### Locating a target substitution energy within silicon-doped crystals

From a set of 13 silicon-doped crystals, a crystal with a substitution energy of −2.503 eV, within 0.300 eV, is to be found by successive SevenNet-0+D3(BJ) calculations with SevenNet 0.13.0. The distance to the site's neighbours of each candidate, as known from earlier calculations, is listed in the following table.

```
candidate     crystal structure                                                                defect  mean distance to neighbours (Å)
RbZn4As3                 P4/mmm                                            Si-doped, cell of 32 atoms                             2.54
Sc4AlN5                    R-3m                                            Si-doped, cell of 40 atoms                             2.43
Ga3InSe4                   P3m1                                            Si-doped, cell of 32 atoms                             2.41
Al2GaInO6                    R3                                            Si-doped, cell of 40 atoms                             1.86
Al3In2Sb2As3                R3m                                            Si-doped, cell of 30 atoms                             2.52
GaN                    wurtzite                                            Si-doped, cell of 36 atoms                             2.30
AlIn2AsP2                  P3m1                                            Si-doped, cell of 24 atoms                             2.55
YSc5In2N8                   R3m                                            Si-doped, cell of 48 atoms                             2.63
Al2GaSb3                  I-4m2                                            Si-doped, cell of 30 atoms                             2.45
Ga5InP6                    Pmm2                                            Si-doped, cell of 24 atoms                             2.28
Ga4As3P                     R3m  Si-doped, −0.5% biaxial strain in the (0001) plane, cell of 32 atoms                             2.38
AlGaIn2N4                   I-4                                            Si-doped, cell of 32 atoms                             1.82
Ga2SbAs                    P3m1                                            Si-doped, cell of 36 atoms                             2.42
```

Earlier results for silicon-doped crystals show that a larger distance to the site's neighbours mostly goes with a higher substitution energy, and this trend is used to guide the choice of candidates.

Si-doped YSc5In2N8 is calculated first and gives 4.163 eV. Since this result is too high, a crystal with a smaller distance to the site's neighbours is selected next: Si-doped Al2GaInO6, with 1.86 Å, which gives −1.949 eV. As the result is too high, Si-doped AlGaIn2N4 is calculated next, its distance to the site's neighbours of 1.82 Å being smaller. It yields −2.305 eV. This crystal is therefore the one sought, and the search was ended after three runs.